In this section I try to find which of 11 crystals that contain iron has a longitudinal speed of sound of 6.838 km/s to within 0.100 km/s, calculating the longitudinal speed of sound of one candidate after another with MACE-MPA-0 in MACE. Earlier calculations provide the mean nearest-neighbour distance of all the candidates, and these values are collected in the following table.

```
candidate    structure  mean nearest-neighbour distance (Å)
FeCu          I4_1/amd                                2.553
CrFeNi2           Pmmm                                2.492
Fe8Co7Ni        P4/mmm                                2.470
Cr3Fe3Ni2N2      P-4m2                                2.024
ZnFeCo2Ni4        Pmm2                                2.492
MnFe5Co4        P4/mmm                                2.469
FeNiSb           P-62m                                2.541
Mn2FeCo2Ni7         Pm                                2.498
FeCo2S4         spinel                                2.160
FeW3             Fm-3m                                2.692
FePtSiGe          P2_1                                2.354
```

Since earlier results for crystals that contain iron show that a larger mean nearest-neighbour distance generally comes with a lower longitudinal speed of sound, this was used as a guide in the search. The first candidate is FeCu, whose longitudinal speed of sound comes out as 5.195 km/s. As this is too low, a crystal with a smaller mean nearest-neighbour distance was needed, so FeCo2S4 (mean nearest-neighbour distance of 2.160 Å) came next and gave 6.891 km/s. This meets the target of 6.838 km/s within the tolerance, so the search ends with this crystal after two runs.